**A target change in volume per atom among manganese-doped crystals that contain germanium**

I have 11 manganese-doped crystals that contain germanium to choose from and want one with a change in volume per atom of 0.5 %, within 0.1 %. The change in volume per atom is calculated with r2SCAN in the unnamed code, candidate by candidate. Earlier calculations give the distance to the site's neighbours of each candidate, listed in the table below.

```
candidate   crystal structure                      defect  mean distance to neighbours (Å)
GeSn                 wurtzite  Mn-doped, cell of 36 atoms                             2.51
MgGeO3                    R-3  Mn-doped, cell of 40 atoms                             2.16
GeO2                   P3_121  Mn-doped, cell of 27 atoms                             1.76
Ti5Ge3O              P6_3/mcm  Mn-doped, cell of 36 atoms                             2.55
V3Ge                    Pm-3n  Mn-doped, cell of 32 atoms                             2.73
FeGe2                  I4/mcm  Mn-doped, cell of 24 atoms                             2.55
Ge                   P4_32_12  Mn-doped, cell of 48 atoms                             2.52
SiGe4                   I-4m2  Mn-doped, cell of 30 atoms                             2.47
SiGe3                    C2/m  Mn-doped, cell of 48 atoms                             2.44
Sc2Au2GeSn              P-4m2  Mn-doped, cell of 24 atoms                             2.69
HfTiSi2Ge2               F222  Mn-doped, cell of 36 atoms                             2.80
```

Earlier results for manganese-doped crystals that contain germanium show that those with a larger distance to the site's neighbours mostly have a smaller change in volume per atom. I use this to guide my choice.

1. The first candidate is Mn-doped MgGeO3. Its change in volume per atom comes out as 1.0 %.
2. Too high, so the next candidate should have a larger distance to the site's neighbours. I pick Mn-doped SiGe3, with 2.44 Å, which gives 0.5 %.

This candidate is the one I wanted, found after two runs.